## Which pressure gives ZrMo2 (cubic Laves) the required volume per atom

The task is to find the pressure at which the volume per atom of ZrMo2 (cubic Laves) reaches 17.11 Å³, within 0.04 Å³. vdW-DF-C09 calculations in SIESTA provide the answer. The setup permits calculations at 0, 2.5, 5 and 10 GPa and at no other settings.

A first calculation at 5 GPa returns 17.50 Å³.

The current result is too high, and pressure lowers the volume per atom. The search therefore tries 10 GPa next and obtains 17.12 Å³.

That meets the target of 17.11 Å³ within the tolerance, and the search stops.